Among 13 chlorine-doped crystals, find one with a substitution energy of 5.18 eV to within 0.20 eV. Each candidate needs its own PBEsol calculation in GPAW 26.7.0. Below is the distance to the site's neighbours for each candidate. These values come from earlier calculations.

| candidate | crystal structure | defect | mean distance to neighbours (Å) |
|---|---|---|---|
| SrLi4Se2Br2 | P4/mmm | Cl-doped, cell of 36 atoms | 2.47 |
| SiGeS4 | I-4 | Cl-doped, cell of 30 atoms | 2.47 |
| Pt3Se4S2 | – | Cl-doped, sheet, cell of 27 atoms | 2.62 |
| ZnCd5SeS5 | P2 | Cl-doped, cell of 24 atoms | 2.73 |
| PbSnS2 | Pmmm | Cl-doped, cell of 24 atoms | 3.04 |
| LaCuSO | P4/nmm | Cl-doped, cell of 32 atoms | 3.18 |
| WB2 | P6_3/mmc | Cl-doped, cell of 48 atoms | 2.27 |
| As2S3 | – | Cl-doped, sheet, cell of 20 atoms | 2.76 |
| BeSe | zinc blende | Cl-doped, cell of 54 atoms | 2.34 |
| Sn2SeS3 | Imm2 | Cl-doped, cell of 24 atoms | 2.77 |
| Mn2SeS | R-3m | Cl-doped, cell of 28 atoms | 2.80 |
| YS | rock salt | Cl-doped, cell of 32 atoms | 2.84 |
| Zn3SeS2 | P3m1 | Cl-doped, cell of 24 atoms | 2.54 |

Earlier results for chlorine-doped crystals show a pattern. Those with a larger distance to the site's neighbours mostly have a lower substitution energy. This guides our choice.

1. Start with Cl-doped SrLi4Se2Br2. The calculated substitution energy is 0.40 eV.
2. A smaller distance to the site's neighbours should bring the value up. So we try Cl-doped WB2, at 2.27 Å. The result is 5.90 eV.
3. A straight line through the last two results puts the target at a distance to the site's neighbours of about 2.30 Å. Of the candidates left, Cl-doped BeSe comes nearest, at 2.34 Å, and it gave 1.57 eV.

Consider where the search has led. The rule we followed, together with the results, puts the distance to the site's neighbours of the wanted crystal between 2.27 Å and 2.34 Å. We have no untried candidate in that range, so the search stops. Of all the results, that of Cl-doped WB2 came nearest, at 5.90 eV.